Calculations with r2SCAN in VASP are used to search 11 films that contain lead for one with an electron affinity of 4.12 eV, within 0.07 eV. Only one candidate is calculated at a time.

The band gap of each candidate is known from earlier calculations and is listed in the table below.

| candidate | crystal structure | film | band gap (eV) |
|---|---|---|---|
| HgPbS2(11-20) | R3m | 8.2 Å | 1.7 |
| SrPbTe2(110) | – | 9 Å, Pb at the surface | 1.1 |
| Pb5Se2S3(11-20) | R-3m | 4.2 Å | 1.9 |
| PbSbAsO6(11-20) | P312 | 10.4 Å | 3.1 |
| SnPb4S5(010) | Immm | 5.8 Å | 1.8 |
| Pb4TeSeS2(100) | C2/m | 14.0 Å | 1.5 |
| MgPbSeS(11-20) | P-6m2 | 9.9 Å | 1.4 |
| PbF2(010) | Pnma | 5.8 Å | 4.8 |
| Ba2SnPbO6(100) | I4/m | 11.8 Å | 0.6 |
| SnPb4Se3S2(11-20) | R-3m | 8.5 Å | 1.2 |
| CdPbSe2(10-10) | P6_3mc | 11.0 Å | 1.7 |

Earlier results for films that contain lead show that those with a larger band gap mostly have a smaller electron affinity. This is used to guide the choice of the next candidate.

The search is begun with SnPb4S5(010), for which 2.65 eV is obtained.

This is too low, so a crystal with a smaller band gap is taken next: Ba2SnPbO6(100), whose band gap is 0.6 eV. It gives 5.56 eV.

Drawing a straight line through the two most recent results places the target near a band gap of 1.2 eV. The candidate closest to this is SnPb4Se3S2(11-20) (1.2 eV), which yields 3.34 eV.

A straight-line estimate gives a band gap of approximately 1.0 eV for the target. Of the candidates left, SrPbTe2(110) lies nearest, at 1.1 eV, and a value of 4.09 eV is found.

This meets the target: SrPbTe2(110) gives 4.09 eV.